We look for a crystal among 9 crystals of space group R-3m whose formation energy is -0.9328 eV/atom, to within 0.0500 eV/atom. Candidates are calculated one by one with TM in VASP 6.6.1.

The following table lists the known mean atomic mass of each candidate.

```
candidate  mean atomic mass (u)
Ta3C2                       113
Hf3C2                       112
RhIr                        148
Sc2AsO                       45
Sc2AsS                       49
CoPdO2                       49
Sc2AsTe                      73
BaReF6                       55
Sc2AsSe                      61
```

We rely on a trend seen in earlier results for crystals of space group R-3m. Those with a higher mean atomic mass mostly have a higher formation energy.

The first candidate is Sc2AsSe, whose formation energy comes out at -1.6143 eV/atom. Since the value falls short of the target, Sc2AsTe was taken next because of its higher mean atomic mass of 73 u. The result is -1.3821 eV/atom. Too low. Moving to a higher mean atomic mass, the search takes Hf3C2, at 112 u, which returns -0.9027 eV/atom. So this is the crystal that was looked for, and no further candidates need to be checked.